### The share of C replaced by Ge at which SiC (wurtzite) reaches a chosen lattice parameter a

This section determines the share of C replaced by Ge for which SiC (wurtzite) attains a lattice parameter a of 3.468 Å, to within 0.040 Å, using PBEsol calculations in SIESTA 5.4.2. For this question, the available settings are 0, 50, 75 and 100 %. Runs at any setting in between cannot be made.

Starting at 100 %, the calculation returns 3.930 Å.

With the first run at an extreme setting and its value too high, all remaining choices lay on one side. Of these, 75 % was taken next. Its result was 3.723 Å.

The last two runs define a straight line that crosses the target at about 44 %. Of the available settings, 50 % is closest, and it yields 3.440 Å.

This result lies close enough to the target, so no further runs are needed.